# Dependence of the volume per atom of TaNb4P5 (P-6m2) on biaxial strain in the (0001) plane

At which biaxial strain in the (0001) plane does TaNb4P5 (P-6m2) attain a volume per atom of 15.52 Å³, within 0.04 Å³? The question was addressed by a series of PET-MAD-S 1.6 calculations in UPET. Calculations are available only at -2, -1, 0, +1 and +2 %.

At +1 %, the first calculation yielded 16.13 Å³. It is known that stretching a crystal usually gives it more volume. Because the current value is too high, -1 % was chosen next, and it yielded 15.71 Å³. Joining the last two results by a straight line puts the target at roughly -1.9 %. At -2 %, the nearest available setting, the result was 15.50 Å³. This lies within the tolerance, and the search was completed.